Searching among crystals of space group R3m for a target density

We screen 14 crystals of space group R3m for a density of 1.9 g/cm³, allowing 0.4 g/cm³, with sequential r2SCAN calculations in VASP. The candidates and their known mean atomic mass are as follows.

| candidate | mean atomic mass (u) |
|---|---|
| HfSnCO | 81 |
| CdGeTeS | 86 |
| RbScPBr | 60 |
| YTaNi2Sn2 | 104 |
| TaWCN | 98 |
| K4MgAsP | 41 |
| Si4Ge | 37 |
| InHgPt | 170 |
| AlAgSeS | 61 |
| Nb3VC2N2 | 48 |
| B5Sb2AsP2 | 43 |
| CdSiN2 | 42 |
| Cs4CdAsP | 107 |
| Al4GaSb2As3 | 65 |

For crystals of space group R3m, a higher mean atomic mass mostly goes with a higher density in earlier results. We use this trend to choose the next candidate.

We start with B5Sb2AsP2 and obtain a density of 4.9 g/cm³. Since the result is too high, the next candidate has a lower mean atomic mass. K4MgAsP (41 u) gives 1.8 g/cm³. The value matches the target of 1.9 g/cm³ within the tolerance, so this crystal ends the search after two runs.